**Searching crystals that contain oxygen for a wanted density**

We search 13 crystals that contain oxygen for a density of 11.288 g/cm³, within 0.200 g/cm³, using LAK calculations in VASP, one candidate after another. Below, the known mean atomic mass of each candidate is listed:

| candidate | structure | mean atomic mass (u) |
|---|---|---|
| WMoO6 | P4mm | 46.97 |
| La2LuAlO6 | C2/m | 57.58 |
| ZrGe2SnO6 | R3m | 45.12 |
| Mg3ZnSi2Ge2O12 | P1 | 26.59 |
| IrO2 | rutile | 74.74 |
| SrSb2O6 | P-31m | 47.46 |
| MgPb2TeO6 | Fm-3m | 66.23 |
| NaTaO3 | Fd-3m | 50.39 |
| LuYAl2O6 | P4/mmm | 41.38 |
| BaSrZrSnO6 | F-43m | 53.09 |
| Ti2SiGeO8 | C2/m | 27.04 |
| LuGaO3 | P6_3/mmc | 58.54 |
| CdNiO2 | P4/mmm | 50.78 |

For crystals that contain oxygen, the mean atomic mass and the density mostly rise together in earlier results, with a higher mean atomic mass going with a higher density. The choice below follows this. Starting with LuGaO3, the result is 7.919 g/cm³. With the value below the target, IrO2 is chosen for its higher mean atomic mass of 74.74 u. It yields 11.228 g/cm³. Since the result lies within the tolerance, the search is over and this crystal is the one sought.